At which biaxial strain in the (001) plane does the mean nearest-neighbour distance of TiNbMoSi6 (P2) come to 2.580 Å, within 0.004 Å? PET-OMAD-S calculations in UPET were used to find out. The available runs covered -1.2, 0, +1.2 and +2.4 %, and nothing in between or beyond.

A first calculation at 0 % returned 2.529 Å.

Because stretching a crystal usually moves its atoms apart, and because the value so far was too low, the search continued with +2.4 %. This run gave 2.578 Å.

The result met the target of 2.580 Å within the tolerance, so no further runs were made.